Searching crystals of space group Pmn2_1 for a target density

Among 12 crystals of space group Pmn2_1, the workflow searches for one with a density of 8.4 g/cm³ within 0.2 g/cm³. The density is obtained from PET-OMat-S calculations in UPET, one candidate at a time.

The following table gives the mean atomic mass of every candidate, which is known in advance.

```
candidate,mean atomic mass (u)
CdSnSb2,119
TiV2WO10,35
HfTaSiGe,115
TaNiSiGe,85
ZrPdSi2,63
GaNi2Sb,77
GaNi2As,66
AuPdGe2,112
NiPtSiGe,89
AuRuGe2,111
CoAuSi2,78
NiPdGe2,78
```

Previous results for crystals of space group Pmn2_1 point to a common trend, in which candidates with a higher mean atomic mass mostly have a higher density. This trend is used to pick the next candidate. The first candidate is ZrPdSi2, with a calculated density of 6.6 g/cm³. The last result falls short of the target, so TaNiSiGe is calculated next, with a higher mean atomic mass of 85 u. It gives 9.5 g/cm³. The last two results, joined by a straight line, meet the target at a mean atomic mass of about 77 u. Of the remaining crystals, GaNi2Sb (77 u) is closest. It gives 8.3 g/cm³. With this result inside the tolerance, the crystal is identified, and the workflow stops after three runs.